Sought: the biaxial strain in the (001) plane that gives RuAs2 (Pnnm) a volume per atom of 17.57 Å³ ± 0.05 Å³. Method: PBE. Program: VASP 6.6.1. Calculations are available only at 0, +1, +2 and +3 %.

At 0 %, the calculation yields 17.18 Å³. The result is too low. The next setting, +1 %, was taken on the side indicated by the fact that stretching a crystal usually gives it more volume. It gave 17.43 Å³. By a linear estimate from the two latest runs, the target lies at about +1.6 %. The run is made at +2 %, the nearest possible setting, and gives 17.70 Å³. No setting meets the tolerance. The neighbouring settings +1 % and +2 % bracket the target 17.57 Å³, but neither result is close enough. The closest is +2 %, with 17.70 Å³. Linear interpolation between the two results reaches the target at about +1.5 %.